Matching a wanted volume per atom within crystals of space group Cm

The goal is a volume per atom of 10.6 Å³, within 0.8 Å³, found among 14 crystals of space group Cm. The volume per atom of each candidate is calculated in turn with PBE in GPAW. Already known for all candidates is the mean atomic mass, listed below.

| candidate | mean atomic mass (u) |
|---|---|
| KScCd2F8 | 38.40 |
| In3AsPN | 77.39 |
| Ga5InAs6 | 76.08 |
| Sn4Te2SeS5 | 80.78 |
| ZnCdHg2S4 | 88.40 |
| MgZn5O6 | 37.27 |
| Si4Ge2Sn3C5 | 48.13 |
| Na3Li2Ag3Se4 | 60.20 |
| Bi3P | 164.48 |
| ZnFePBr | 58.03 |
| Ge2Bi2Te4S | 122.85 |
| Pb2TeSe | 155.24 |
| Al5Cu3AgAu | 63.04 |
| AlB2N3 | 15.10 |

Earlier results for crystals of space group Cm show that those with a higher mean atomic mass mostly have a larger volume per atom. We use this to choose the next candidate.

1. First up is KScCd2F8, with a volume per atom of 19.3 Å³.
2. That is too high, so next is a crystal with a lower mean atomic mass. This is AlB2N3, at 15.10 u, and it gives 8.8 Å³.
3. Since the result is too low, we turn to MgZn5O6, which has a higher mean atomic mass (37.27 u). It gives 12.3 Å³.

After three runs, nothing fits. Judging from the results and the search rule, the mean atomic mass we need should lie between 15.10 u and 37.27 u, and no candidate left to try has a value there. Nearest was MgZn5O6, with 12.3 Å³.